Here the question was which of 11 single layers reaches an ionisation energy of 7.19 eV, to within 0.04 eV. The candidates were done one after another with r2SCAN in the unnamed code. From earlier calculations, the band gap of each candidate is already known:

| candidate | band gap (eV) |
|---|---|
| MoSe2 | 1.523 |
| ZnGa2S4 | 1.695 |
| Pb2BrN | 1.275 |
| CdPb2Br6 | 3.479 |
| Bi2Sb2Te3Se3 | 0.892 |
| Sn2BrN | 0.727 |
| IrBr3 | 2.136 |
| Ga3Te2Se | 1.939 |
| Ge2BrN | 1.112 |
| MgSnP2S6 | 2.137 |
| Zr2SeS3 | 1.226 |

A helpful pattern from earlier work on single layers is that those with a larger band gap mostly have a higher ionisation energy. We can use that to decide which candidate to try.

Starting with Ga3Te2Se, the calculated ionisation energy is 5.40 eV. The value is too low. Going to a larger band gap leads to CdPb2Br6 at 3.479 eV, which gives 7.20 eV. This crystal is the answer, since its result is within the tolerance of the target.